# Choosing biaxial strain in the (0001) plane to set the mean nearest-neighbour distance of Mo2SeS3 (R3m)

At which biaxial strain in the (0001) plane does the mean nearest-neighbour distance of Mo2SeS3 (R3m) reach 2.4033 Å, within 0.0009 Å? I answer this with PBE+D3(BJ) calculations in VASP. Available settings: -3, -2, -1 and 0 %. Calculations at other settings are not possible.

Starting at 0 %, I get 2.4214 Å.

My current result is too high, and stretching a crystal usually moves its atoms apart. I therefore chose -1 % and obtained 2.4149 Å.

Drawing a straight line through the last two results puts the target near -2.8 %. At -3 %, the nearest setting, I obtain 2.4028 Å.

The value is close enough to 2.4033 Å, so I end the search after three runs.

The table below lists every run described above, in the order I made them.

```
strain (%)  mean nearest-neighbour distance (Å)
0                                        2.4214
-1                                       2.4149
-3                                       2.4028
```